# Matching a set longitudinal speed of sound: survey of crystals that contain silicon

This memo sets out a search among 12 crystals that contain silicon for a longitudinal speed of sound of 7.807 km/s within 0.100 km/s, calculating one candidate at a time with PET-OMat-S in UPET.

The following table gives the known mean atomic mass for every candidate.

```
candidate,mean atomic mass (u)
CoPt3Si4 (Cm),94.6
ZrNi2PdSi4 (Pm),53.4
La4Mn3FeSi4 (Pmm2),74.1
VPd3Pt2Si3 (Pm),93.8
NiPdIrRuSi8 (P2/m),56.9
HfTa2Si6 (C222),78.8
ZrTiNb2Si8 (C222),45.8
Ni2Ru2SiGe3 (Pm),70.7
Si4Ge4SnC (R3m),53.4
Si7C5 (Cm),21.4
Nb2Cr2SiC3 (P3m1),44.2
TiFe6Si6 (P6/mmm),42.4
```

In crystals that contain silicon, earlier calculations show the longitudinal speed of sound tending to be lower when the mean atomic mass is higher. Candidates are chosen with this in mind. First candidate: Ni2Ru2SiGe3, giving a longitudinal speed of sound of 5.320 km/s. Next comes Si7C5, chosen for its lower mean atomic mass of 21.4 u because the last result was too low, and it yields 7.843 km/s. That matches the target of 7.807 km/s, so this is the crystal being looked for.